I want the strain along [010] under uniaxial stress at which the mean nearest-neighbour distance of Ti3VO8 (C2/m) reaches 1.936 Å, within 0.001 Å. I calculate it with PBEsol in VASP 6.6.1. I have no settings other than -1.5, 0, +1.5 and +3 % to work with.

Starting point 0 %. Result: 1.923 Å. Current result: too low. Because stretching a crystal usually moves its atoms apart, the next setting is +1.5 %. It gives 1.930 Å. A straight line through the last two runs reaches the target at about +2.8 %. The nearest setting available is +3 %, which gives 1.936 Å. That meets the target of 1.936 Å, and I end the search.